# Tuning the density of states near the Fermi level of HfCo2Si2 (I4/mmm) by biaxial strain in the (001) plane

The aim was to find the biaxial strain in the (001) plane at which the density of states near the Fermi level of HfCo2Si2 (I4/mmm) came to 0.43 states/eV per atom, within 0.01 states/eV per atom. The runs used PBEsol in GPAW. Only a fixed set of settings was available for the simulations: -2.4, -1.2, 0, +1.2 and +2.4 %.

At -1.2 %, the starting point, the result was 0.45 states/eV per atom. The first value was too high. Without knowing which way to move, we ran a second calculation at +1.2 %, which gave 0.56 states/eV per atom. Since the last step had gone the wrong way, a run at -2.4 %, on the opposite side, followed. It gave 0.43 states/eV per atom. That settled it. The result lay within the tolerance, and three runs had been enough.